A series of PBEsol calculations with VASP was used to identify the biaxial strain in the (001) plane at which the strain normal to the plane of K3TaO8 (I-42m) comes to 1.2 %, within 0.1 %. Calculations are available only at the following settings: -1.5, -0.75, +0.75 and +1.5 %.

We began at −0.75 %, which yields 0.5 %. It is known that a crystal that is stretched in a plane usually gets thinner across it. As the value so far was too low, the search moved to −1.5 %, where the result was 1.2 %. This agrees with the target of 1.2 % within the tolerance, and the search ends after two runs.